## Finding a crystal with a chosen defect formation energy among potassium vacancies

This entry searches 12 potassium vacancies for a defect formation energy of 4.884 eV. A deviation of 0.200 eV is accepted. Each candidate is calculated in turn with PBEsol in Quantum ESPRESSO.

The maximum shift of a host atom of every candidate is known from earlier calculations. It is listed below.

\begin{tabular}{lrrr}
\hline
candidate & crystal structure & defect & max. shift of a host atom (Å) \\
\hline
KPd2O3 & R-3m & K vacancy, cell of 23 atoms & 0.06 \\
K2Ag2TeSe & P4mm & K vacancy (next to 4 Ag, 4 Se and 1 Te), cell of 23 atoms & 0.18 \\
KHF2 & I4/mcm & K vacancy, cell of 31 atoms & 0.25 \\
K4PtGeF12 & P-3m1 & K vacancy (site 2 of 2), cell of 35 atoms & 0.21 \\
K2PdCl4 & P4/mmm & K vacancy, cell of 27 atoms & 0.15 \\
K2GeF6 & P-3m1 & K vacancy, cell of 26 atoms & 0.20 \\
KBr & CsCl type & K vacancy, cell of 31 atoms & 0.22 \\
K2WCl6 & Fm-3m & K vacancy, cell of 35 atoms & 0.03 \\
K2TaNbO6 & Fm-3m & K vacancy, cell of 39 atoms & 0.11 \\
K4NaCl5 & C2/m & K vacancy (site 2 of 2), cell of 29 atoms & 0.19 \\
KI & rock salt & K vacancy, cell of 31 atoms & 0.07 \\
CsKF2 & P4/mmm & K vacancy, cell of 31 atoms & 0.33 \\
\hline
\end{tabular}

For potassium vacancies, the maximum shift of a host atom and the defect formation energy tend to rise together. A larger maximum shift of a host atom usually means a higher defect formation energy. The search uses this pattern. The calculation for the K vacancy in KPd2O3 comes first. Its defect formation energy is 2.683 eV. The value is too low. The search moves to a larger maximum shift of a host atom. For the K vacancy in K2Ag2TeSe, with 0.18 Å, the result is 1.994 eV. The result for the K vacancy in K2Ag2TeSe moved away from the target. This runs against the rule of thumb. So the maximum shift of a host atom is not all that counts. The search goes on. A result that is too low calls for a larger maximum shift of a host atom. The candidate the K vacancy in CsKF2 has 0.33 Å. It yields 4.801 eV. This result meets the target of 4.884 eV. The search ends with this crystal.